Selecting from crystals with the zinc-blende structure by transverse speed of sound

Using r2SCAN+D4 in VASP, we calculate the transverse speed of sound of 15 crystals with the zinc-blende structure one by one until a value of 6.4 km/s, within 0.2 km/s, is found.

The table below lists the volume per atom of the candidates, as obtained in earlier calculations.

```
candidate  volume per atom (Å³)
BeO                         6.8
ZnSe                       22.5
InP                        25.5
BeS                        14.3
ZnTe                       28.2
MgO                        11.8
GaP                        20.0
BeTe                       22.4
MgTe                       33.3
BeSe                       17.1
BN                          5.9
AlN                        10.3
GaBi                       31.6
InN                        15.5
AlP                        20.3
```

For crystals with the zinc-blende structure, earlier results indicate that the transverse speed of sound is mostly lower when the volume per atom is larger. The search makes use of this. For BeO, the first candidate, the transverse speed of sound comes out as 7.4 km/s. The result lies above the target. Moving to a larger volume per atom, we calculate AlN (volume per atom 10.3 Å³) and find 6.4 km/s. This crystal matches the target of 6.4 km/s within the tolerance and is the one that was looked for.